# Point defects in crystals that contain oxygen screened for a given change in volume per atom

This search went through 11 point defects in crystals that contain oxygen to find one with a change in volume per atom of 1.995 %, within 0.100 %, with the change in volume per atom obtained for each candidate in turn from PET-OMat-S calculations in UPET 0.3.1.

Earlier calculations had given the distance to the site's neighbours for every candidate. The values were as follows.

\begin{tabular}{lrrr}
\hline
candidate & crystal structure & defect & mean distance to neighbours (Å) \\
\hline
SrGe2PbO6 & P4/mmm & Y-doped, cell of 40 atoms & 2.640 \\
YCuO2 & R-3m & Pb-doped, cell of 28 atoms & 2.339 \\
ZrHfO4 & P-4m2 & Cu-doped, cell of 24 atoms & 2.000 \\
Cd2SnO4 & Imma & Sb-doped, cell of 28 atoms & 2.196 \\
WTeO6 & R-3 & V-doped, +1\% biaxial strain in the (0001) plane, cell of 32 atoms & 1.909 \\
NaRhO2 & R-3m & Pt-doped, +0.75\% biaxial strain in the (0001) plane, cell of 28 atoms & 2.077 \\
TiVO4 & Cmmm & 25\% Cl & 2.508 \\
ZrHf3O8 & Amm2 & Nb-doped, cell of 24 atoms & 2.035 \\
MgHfIn2O6 & P-3m1 & Sb-doped, cell of 40 atoms & 2.351 \\
BaTiO3 & P4mm & Rb-doped, cell of 40 atoms & 2.963 \\
YNbO4 & C2/c & Ta-doped, cell of 24 atoms & 1.913 \\
\hline
\end{tabular}

The choice of the next candidate followed earlier results for point defects in crystals that contain oxygen, in which a larger distance to the site's neighbours was mostly accompanied by a larger change in volume per atom.

The first candidate was Ta-doped YNbO4, whose change in volume per atom came out at -0.385 %. With the result too low, we chose Nb-doped ZrHf3O8, whose distance to the site's neighbours of 2.035 Å was larger. Its calculation gave -0.788 %. Against expectation from the rule of thumb, the value for Nb-doped ZrHf3O8 moved away from the target, so other factors besides distance to the site's neighbours played a part. The search was continued. Since the value was too low, the next candidate had a larger distance to the site's neighbours. This was Sb-doped Cd2SnO4, with a distance to the site's neighbours of 2.196 Å, and it gave 1.947 %. This crystal met the requirement, and no further candidates were checked.